### Search for a specified band gap in crystals of space group P4/nmm that contain oxygen

Which of 12 crystals of space group P4/nmm that contain oxygen has a band gap of 1.771 eV, within 0.100 eV? We answer this by calculating the band gap of one candidate after another with PBEsol in Quantum ESPRESSO 7.5. Earlier calculations provide the volume per atom of each candidate, listed as follows.

```
candidate	volume per atom (Å³)
LaCoAsO	16.662
NbPO5	12.097
MgZnO2	9.546
LaCuSeO	17.399
BaSrScTaO6	13.379
MgPbO2	18.107
ZnPbO2	17.538
Na2ScH4ClO4	12.917
SrCaO2	15.273
RbNaO	22.319
TaPO5	11.814
ZrSeO	14.575
```

Among crystals of space group P4/nmm that contain oxygen, a larger volume per atom mostly goes with a smaller band gap, according to earlier results. The search uses this trend. RbNaO is calculated first and gives a band gap of 0.873 eV. This is below the target, so a crystal with a smaller volume per atom is next: MgPbO2, with 18.107 Å³. It gives 1.794 eV. This crystal is therefore the one sought, found after two runs.